Calculations with SevenNet-l3i5 in SevenNet 0.13.0 show at which pressure the volume per atom of ScTaGe2O6 (Fm-3m) comes to 12.145 Å³, within 0.050 Å³. The calculations can be done at 0, 4, 8, 12 and 16 GPa only.

The search begins at 0 GPa, with a result of 12.947 Å³. The value so far is too high. It is known that pressure lowers the volume per atom. The next run therefore used 8 GPa and gave 12.405 Å³.

The last two runs suggest, on a straight line, about 11.8 GPa. So the next run is at 12 GPa, the nearest setting. It gives 12.177 Å³. This matches the target within the tolerance, so the search ends after three runs.

All runs described above are listed here in order.

| pressure (GPa) | volume per atom (Å³) |
|---|---|
| 0 | 12.947 |
| 8 | 12.405 |
| 12 | 12.177 |